Among 8 crystals that contain oxygen, we look for an effective electron mass of 0.38 mₑ. A deviation of up to 0.02 mₑ is accepted. Candidates are calculated one by one with PBE+U, using the unnamed plane-wave code. Here is the band gap for each candidate, taken from earlier calculations.

| candidate | structure | band gap (eV) |
|---|---|---|
| Ba2TiPbO6 | P4/mmm | 0.5 |
| ScAlCu2O4 | P-3m1 | 2.5 |
| BaSrZrTiO6 | F-43m | 2.7 |
| HfGeO4 | P-42_1m | 2.3 |
| GaInCu2O4 | P-3m1 | 0.8 |
| Ba2ZrTiO6 | P4/mmm | 2.5 |
| SrCaTi2O6 | Cmmm | 2.3 |
| La2TiPbO6 | R-3 | 2.3 |

In crystals that contain oxygen, band gap and effective electron mass mostly rise together: a larger band gap goes with a larger effective electron mass. Earlier results show this, and we use it here.

The search begins with ScAlCu2O4, which gives 0.50 mₑ. This is too high. So the next crystal should have a smaller band gap. We take HfGeO4, with band gap 2.3 eV. It gives 0.39 mₑ. This crystal meets the target of 0.38 mₑ. The search ends after two runs.